For TaNb3N4 (R-3m), the question is what pressure gives a lattice parameter a of 3.082 Å, within 0.001 Å. Runs at different settings were calculated in MACE with MACE-MPA-0. No settings other than 0, 1.5, 3 and 4.5 GPa can be used in the calculations.

A first run is made at 0 GPa, and it gives 3.088 Å. Because pressure usually shortens the lattice parameters, and the value at this point is too high, it makes sense to move to 1.5 GPa. This run gave 3.082 Å. Since this lies within the tolerance, no further runs are needed.